# Picking one of the crystals that contain tungsten by its mean nearest-neighbour distance

Task: which of 10 crystals that contain tungsten has a mean nearest-neighbour distance of 2.688 Å, within 0.040 Å? We calculate the mean nearest-neighbour distance with r2SCAN in VASP, one candidate at a time. The mean atomic mass of each candidate is already known. It is listed below.

| candidate | mean atomic mass (u) |
|---|---|
| Ti2W2CN (I-4m2) | 81.6 |
| TiWGe2 (Pmm2) | 94.2 |
| W4Mo3N7 (P3m1) | 80.1 |
| ZrW2 (cubic Laves) | 153.0 |
| Au3W (Fm-3m) | 193.7 |
| Ca2WTeO8 (I-4) | 43.3 |
| Ta2W2Si5Ge3 (Pm) | 90.7 |
| WSiC2 (Pm) | 59.0 |
| WB4 (Immm) | 45.4 |
| ZrWS4 (Pc) | 67.2 |

We use a trend from earlier results. In crystals that contain tungsten, a higher mean atomic mass usually comes with a larger mean nearest-neighbour distance.

We start with W4Mo3N7. Its mean nearest-neighbour distance comes out as 2.172 Å. The result is too low, so we go to a higher mean atomic mass. The next candidate is ZrW2 (mean atomic mass 153.0 u). We get 2.855 Å. Too high. We move to a lower mean atomic mass and choose TiWGe2, whose mean atomic mass is 94.2 u. The result is 2.654 Å. This is the crystal we were looking for.